**Screening crystals that contain gallium by minimum direct gap**

Using HSE06@PBE in GPAW 26.7.0, we calculate the minimum direct gap of 11 crystals that contain gallium one after the other until one of them comes within 0.10 eV of 1.31 eV. We took the structures as relaxed with rVV10 and did not relax them again. Each candidate's mean atomic mass is already available and is shown in the table.

<table>
<tr><th>candidate</th><th>mean atomic mass (u)</th></tr>
<tr><td>Ga4TeSeS2 (P3m1)</td><td>68.70</td></tr>
<tr><td>GaN (P6_3/mmc)</td><td>41.87</td></tr>
<tr><td>GaB3P2N2 (Pmm2)</td><td>24.01</td></tr>
<tr><td>Ga4TeSe3 (P3m1)</td><td>80.43</td></tr>
<tr><td>AlGa2B2N5 (Imm2)</td><td>25.81</td></tr>
<tr><td>Ga2B2AsN3 (Pmm2)</td><td>34.75</td></tr>
<tr><td>AlGaB2N4 (Pmm2)</td><td>21.79</td></tr>
<tr><td>Ga2Ge2O5 (P-3m1)</td><td>40.52</td></tr>
<tr><td>AlGaB2As4 (Pmm2)</td><td>52.25</td></tr>
<tr><td>GaP (P6_3/mmc)</td><td>50.35</td></tr>
<tr><td>GaAsP2Se6 (R3)</td><td>68.04</td></tr>
</table>

In crystals that contain gallium, as earlier results show, the minimum direct gap mostly decreases as the mean atomic mass becomes higher. This served as our guide in the search.

The search begins with Ga2B2AsN3. Its minimum direct gap is 1.92 eV.

The result is above the target. We therefore pick GaN, whose mean atomic mass is higher at 41.87 u, and obtain 2.71 eV.

With GaN the value went the wrong way, contrary to the rule of thumb. This shows that the mean atomic mass alone does not decide the result, and the search goes on. Since the value is too high, the next choice is GaAsP2Se6, with a higher mean atomic mass of 68.04 u. Its result is 1.36 eV.

This crystal is the one the search was after. Finding it took three runs in total.